### Search over biaxial strain in the (001) plane for a target mean nearest-neighbour distance of TiSiO4 (Cmmm)

Using SIESTA with LDA, I looked for the biaxial strain in the (001) plane at which the mean nearest-neighbour distance of TiSiO4 (Cmmm) came to 1.8122 Å, allowing a deviation of 0.0009 Å. The calculations could only be run at -1, -0.5, 0, +0.5 and +1 %.

I started at +1 %, which gave 1.8204 Å.
Since stretching a crystal usually moves its atoms apart and the current value was too high, the next run went to +0.5 %. That run gave 1.8172 Å.
Drawing a straight line through the last two results put the target at roughly -0.28 %, so I ran the closest available setting, -0.5 %. It gave 1.8073 Å.
A linear estimate from the previous two points gave about -0.01 %. I ran the nearest available setting, 0 %, which gave 1.8124 Å.
Since that was close enough to 1.8122 Å, no further runs were needed.